## Controlling the volume per atom of ZnO (wurtzite) through the strain along [0001] under uniaxial stress

We searched for the strain along [0001] under uniaxial stress that brought the volume per atom of ZnO (wurtzite) to 11.330 Å³, within 0.007 Å³, using LDA calculations performed with SIESTA 5.4.2. The grid of settings comprised -1.5, 0, +1.5 and +3 % only.

The first run, at 0 %, gave 11.286 Å³. Because stretching a crystal usually gives it more volume, and the result up to that point was too low, +3 % was chosen next. It gave 11.376 Å³. From the last two points, a linear estimate put the target at roughly +1.5 %. The closest setting, +1.5 %, was used next and gave 11.331 Å³. The value was within the tolerance, and the search was complete after three runs.